Using optB86b-vdW in VASP 6.6.1, we look for the share of Tl replaced by In at which TlS (I4/mcm) reaches a lattice parameter c of 6.627 Å, allowing 0.010 Å either way. The available settings are 0, 25, 50, 75 and 100 %, and no others can be run.

Our first run is at 25 %, with a result of 6.863 Å.

The value is too high, but one run does not show the direction. We try 50 % next and get 6.769 Å.

That moved in the right direction, just not far enough. The next run is at 100 %, with a result of 6.624 Å.

The target of 6.627 Å is met within the tolerance, and the search ends here.